The question here is at which pressure the density of Nb2PbBi2O9 (I4/mmm) reaches 9.17 g/cm³, within 0.05 g/cm³. I answered it with PET-OMAD-S+D3(BJ) calculations in UPET 0.3.1. I should say that runs are possible at 0, 4, 8 and 16 GPa and at nothing in between.

Starting at 0 GPa, the result was 8.68 g/cm³. Up to now the value is too low. It is known that pressure raises the density. Following that, the search moves on to 4 GPa, where the result is 8.95 g/cm³. The linear estimate from the two latest runs is about 7.3 GPa. At 8 GPa, the nearest setting available, the result was 9.20 g/cm³. That meets the target within the tolerance, so there was no need to go further. In all, the search used three runs.